### Finding the strain along [001] under uniaxial stress at which Ni3IrSi2Ge2 (Pm) has the wanted density

Using r2SCAN in VASP, we search for the strain along [001] under uniaxial stress that brings the density of Ni3IrSi2Ge2 (Pm) to 8.84 g/cm³, accepting any result within 0.01 g/cm³. The available settings are -2.4, -1.2, 0, +1.2 and +2.4 %, and any answer must come from this list.

Our first calculation was done at +1.2 %. It gives 8.88 g/cm³.

Our current value was too high. Physics helps here: stretching a crystal usually lowers its density. That fixes the side of the next setting, +2.4 %, and the run there gave 8.84 g/cm³.

That result falls inside the tolerance, and the search ends after two runs.